# Biaxial strain in the (11-20) plane as a control on the density of AlGa2As2P (P3m1)

The aim here is to find the biaxial strain in the (11-20) plane at which AlGa2As2P (P3m1) attains a density of 4.442 g/cm³, to within 0.010 g/cm³. The density is computed with r2SCAN in the unnamed plane-wave code. It should be kept in mind that the calculations were restricted to -1.5, -0.75, 0, +0.75 and +1.5 %.

Starting at 0 %, the result is 4.375 g/cm³. The current value is too low, and the physics offers a clear guide here: stretching a crystal usually lowers its density. Following this, the search turns to −0.75 %, where the value is 4.423 g/cm³.

The direction was correct, though the step was not large enough. At −1.5 %, further on, the value is 4.471 g/cm³. The settings −1.5 % and −0.75 % are neighbours in the available range, and the target of 4.442 g/cm³ lies between their results, yet neither result falls within the tolerance. The closest is −0.75 %, with 4.423 g/cm³. A straight line between the two results would reach the target at about −1.05 %.

For reference, all of these runs are collected in the following table in the order they were made.

| strain (%) | density (g/cm³) |
|---|---|
| 0 | 4.375 |
| −0.75 | 4.423 |
| −1.5 | 4.471 |